Which of 9 films that contain selenium has an ionisation energy of 5.9 eV, within 0.1 eV? I worked through them one at a time with optB86b-vdW calculations in VASP. For the structures I used r2SCAN relaxations done in advance, with a different method from the one used here.

For each candidate, the band gap is known from earlier calculations and is shown below.

| candidate | crystal structure | film | band gap (eV) |
|---|---|---|---|
| SnPb2Se3(100) | I4/mmm | 8.6 Å | 0.84 |
| Sn3TeSeS(11-20) | P3m1 | 8.5 Å | 0.82 |
| IrSnSe(100) | P2_1/c | 11.8 Å | 0.18 |
| GeSn2Te2Se(11-20) | P3m1 | 4.3 Å | 0.88 |
| Cd2SeS(11-20) | P3m1 | 8.4 Å | 1.64 |
| ZnHgTeSe(11-20) | R3m | 8.6 Å | 1.05 |
| InAgSe2(110) | I-42d | 13.1 Å | 0.78 |
| Cd3SeS2(010) | Imm2 | 12.6 Å | 1.20 |
| Pb3Se2S(11-20) | P-3m1 | 8.5 Å | 1.12 |

I chose the next candidate using a trend from earlier results: for films that contain selenium, a larger band gap mostly means a higher ionisation energy.

First I calculated Cd2SeS(11-20) and got 6.1 eV.

With the value too high, the next candidate is Cd3SeS2(010), with a smaller band gap (1.20 eV). It yields 5.9 eV.

So this is the crystal I was looking for.